The share of Al replaced by Ga is sought at which the mean nearest-neighbour distance of AlN (wurtzite) comes to 1.8980 Å, within 0.0030 Å. The mean nearest-neighbour distance is calculated with PBEsol in VASP 6.6.1. Runs can be made only at 0, 33.3, 66.7, 83.3 and 100 %.

Run 1 (100 %): 1.9449 Å. Since the first run already sat at an end of the range and came out too high, every remaining candidate lies on one side of it. Next: 66.7 %. Result: 1.9075 Å. The last step went the right way but not far enough, so 33.3 %, further on, is next. It gives 1.8988 Å. This is close enough to the target, and the search ends here after three runs.

All runs described above are listed below in the order in which they were made.

```
share replaced (%)  mean nearest-neighbour distance (Å)
100                                              1.9449
66.7                                             1.9075
33.3                                             1.8988
```